## Finding the share of Mo replaced by Cr that gives WMoN2 (R3) the mean nearest-neighbour distance we want

The question here is at which share of Mo replaced by Cr the mean nearest-neighbour distance of WMoN2 (R3) reaches 2.126 Å, within 0.004 Å. We'll answer it with PET-OMat-S calculations in UPET. We can only run it at 0, 33.3, 66.7 and 100 %, so those are the settings to pick from.

At 66.7 %, the result is 2.119 Å. The value is below the target, but one run doesn't tell us which way to move. At 0 % we get 2.174 Å. With the target between the runs at 0 % and 66.7 %, 33.3 % is the natural next step. It gives 2.129 Å. That lands inside the tolerance around the target of 2.126 Å, so we stop.

Here is the whole sequence of runs, first to last.

| share replaced (%) | mean nearest-neighbour distance (Å) |
|---|---|
| 66.7 | 2.119 |
| 0 | 2.174 |
| 33.3 | 2.129 |